This search targets a transverse strain of 0.16 %, within 0.02 %, for Al2CS (R3m), varying the strain along [1-100] under uniaxial stress. All runs use PBEsol in the unnamed plane-wave code. Runs can be performed at -1, -0.5, +0.5 and +1 %, and at no other setting.

Starting at +1 %, the calculation returns -0.22 %.
It is known that a crystal that is stretched in one direction usually shrinks across it. As the value was too low, the search moved to -0.5 %, and the result was 0.12 %.
The last step went in the right direction but not far enough. The next run, further on at -1 %, gives 0.23 %.
The target of 0.16 % falls between the results for -1 % and -0.5 %, which are neighbouring settings. Both results miss it by more than the tolerance. The nearest is -0.5 %, which gives 0.12 %. On a straight line between the two, the target corresponds to roughly -0.68 %.